Task: find which of 10 crystals that contain gallium has a bulk modulus of 103.60 GPa, within 6.00 GPa. The bulk modulus is calculated for one candidate at a time with PET-OMat-S in UPET. Earlier calculations give the volume per atom of each candidate:

| candidate | structure | volume per atom (Å³) |
|---|---|---|
| AlGaAsP | I2_12_12_1 | 22.211 |
| Ga2In2As3P | Pmm2 | 25.855 |
| BaZn2Ga2 | P4/nmm | 22.874 |
| Ga4Bi2AsP | Cm | 27.820 |
| Ga3InSb4 | Amm2 | 31.661 |
| AlGa5N6 | R3 | 11.560 |
| Ga3InAsN3 | P3m1 | 15.431 |
| Cr3Ga2W3 | Pmm2 | 14.107 |
| AlGaFe4O8 | F-43m | 10.571 |
| GaB2PN2 | P3m1 | 9.868 |

Earlier results for crystals that contain gallium indicate that those with a larger volume per atom mostly have a lower bulk modulus, and the search uses this. The first candidate is Ga3InSb4, with a bulk modulus of 41.56 GPa. Since the value is too low, the next candidate is BaZn2Ga2, whose volume per atom is smaller (22.874 Å³). Result: 42.90 GPa. The result lies below the target, so the search moves to a smaller volume per atom. Ga3InAsN3, at 15.431 Å³, gives 107.17 GPa. This is the crystal being looked for. The search ends after three runs.